# The transverse speed of sound of crystals that contain molybdenum: finding a suitable crystal

In this exercise, the transverse speed of sound of 11 crystals that contain molybdenum is calculated candidate by candidate with r2SCAN in the unnamed code, until one is found at 4.1 km/s within 0.1 km/s. For each candidate, the mean nearest-neighbour distance has already been calculated. The table gives these values.

```
candidate    structure  mean nearest-neighbour distance (Å)
Mo2N             P-31m                               2.0684
TiNbRuMo         F-43m                               2.7247
TiNb2MoN4         P3m1                               2.1824
NiMo3       Cu3Au type                               2.7231
MoSb         CsCl type                               2.8610
TiMoSi2Ge2        F222                               2.5381
PtIrWMo           Pmm2                               2.7333
Nb5WMo4         P4/mmm                               2.7871
TaWMoN3           P3m1                               2.1817
MoB2            P6/mmm                               1.9636
MoP2              C2/m                               2.3912
```

The choice is guided by a tendency seen in earlier results for crystals that contain molybdenum: a larger mean nearest-neighbour distance mostly goes with a lower transverse speed of sound.

The first candidate is MoB2. Its transverse speed of sound comes out as 4.8 km/s.

As the result is too high, we proceed to TiNb2MoN4, whose mean nearest-neighbour distance of 2.1824 Å is larger. The calculation gives 5.2 km/s.

Contrary to the guide, the value for TiNb2MoN4 departs from the target. The mean nearest-neighbour distance does not account for everything, and the search is continued. Since the value is too high, the next candidate should have a larger mean nearest-neighbour distance. We choose TiMoSi2Ge2 (2.5381 Å), which gives 4.1 km/s.

This meets the requirement, and the search is complete after three runs.